### Selecting a crystal with a target maximum zone-centre phonon frequency without LO shift from crystals of four elements

Among 12 crystals of four elements, the aim was to find one with a maximum zone-centre phonon frequency without LO shift of 812 cm⁻¹ within 20 cm⁻¹. The maximum zone-centre phonon frequency without LO shift was calculated for one candidate at a time with SevenNet-0+D3(BJ) in SevenNet.

The search was guided by the known mean atomic mass of each candidate, given in the table below.

| candidate | mean atomic mass (u) |
|---|---|
| HfSiGe2O8 (C2/m) | 39.99 |
| LaYAl2O6 (P-3m1) | 37.78 |
| Li2GePbTe4 (I-4) | 100.51 |
| SbAsTeSe2 (R3m) | 96.44 |
| Ga7InSe7S (P3m1) | 74.23 |
| Cu2BiSbO4 (P2_1/m) | 65.23 |
| MgCd2HgTe4 (Pm) | 120.01 |
| BaAl2SnO6 (R32) | 40.60 |
| TaPb2BiO6 (Amm2) | 90.03 |
| KLaHf2O6 (Amm2) | 63.10 |
| La2TaAlO7 (Cmmm) | 54.34 |
| NbInP2Br2 (Pm) | 71.58 |

For crystals of four elements, previous results indicated that a higher mean atomic mass was mostly accompanied by a lower maximum zone-centre phonon frequency without LO shift. This trend was used to choose the next candidate.

1. For TaPb2BiO6, the first crystal calculated, the result was 784 cm⁻¹.
2. The result was too low, so a crystal with a lower mean atomic mass was chosen next: Ga7InSe7S, with a mean atomic mass of 74.23 u. It gave 297 cm⁻¹.
3. The result of Ga7InSe7S did not follow the expected trend and moved away from the target. This indicated that the mean atomic mass did not account for everything, and the search proceeded. Since the value fell short of the target, the next candidate had a lower mean atomic mass. This was LaYAl2O6 (37.78 u), which gave 871 cm⁻¹.
4. The straight line through the previous two results reached the target at a mean atomic mass of about 41.53 u. Among those left, BaAl2SnO6 was nearest, at 40.60 u, and its result was 745 cm⁻¹.
5. As the last result was too low, the search moved to a lower mean atomic mass and took HfSiGe2O8 (39.99 u), giving 812 cm⁻¹.

This value agreed with the target of 812 cm⁻¹ within the tolerance, and the crystal was taken as the one sought.